# Which share of Se replaced by S gives CrGe2Se3 (Immm) the formation energy we want?

For CrGe2Se3 (Immm), which share of Se replaced by S gives a formation energy of -0.303 eV/atom, within 0.003 eV/atom? I find out by running r2SCAN calculations in VASP. For this exercise, runs are possible at 0, 33.3, 66.7 and 100 % only.

The first calculation is at 66.7 %. It gives -0.328 eV/atom. The result falls short of the target, and a single run gives no direction. I therefore try 100 %, which yields -0.357 eV/atom. I fit a straight line to the last two runs and read off about 38 %. The run at 33.3 %, the nearest available setting, gives -0.305 eV/atom. That is within the tolerance, which ends the search.